### Thickness of a film with (001) faces and the mean nearest-neighbour distance of Ni2Si (Pnma)

The thickness of a film with (001) faces is sought at which the mean nearest-neighbour distance of Ni2Si (Pnma) comes to 2.280 Å, to within 0.001 Å. Runs use PBEsol with VASP. The answer is limited to the computed settings, which are 3.5, 7, 10.5 and 14 Å.

The search begins at 3.5 Å with a result of 2.262 Å. A value below the target at the end of the range leaves only one direction open. The run with 7 Å comes next and gives 2.280 Å. The result meets the target of 2.280 Å within the tolerance. The search is complete.